## The share of Ti replaced by V at which TiO2 (Pbca) has the wanted band gap

Which share of Ti replaced by V puts the band gap of TiO2 (Pbca) at 1.686 eV, within 0.060 eV? Calculations with HSE06 in the unnamed plane-wave code settle it. All structures had been relaxed with r2SCAN before these runs. Runs are only available at 0, 37.5, 50, 87.5 and 100 %.

A first run at 50 % gives 2.234 eV.

Too high, but one run can't show which way to move. A second run at 0 %: 3.863 eV.

Wrong way. Going to the other side, 87.5 % gives 1.850 eV.

A straight line through the last two runs reaches the target at about 95 %. The nearest available setting is 100 %, which gives 1.708 eV.

That meets the target of 1.686 eV within the tolerance, so no further runs are needed.

All runs, in the order they were made:

```
share replaced (%)  band gap (eV)
50                          2.234
0                           3.863
87.5                        1.850
100                         1.708
```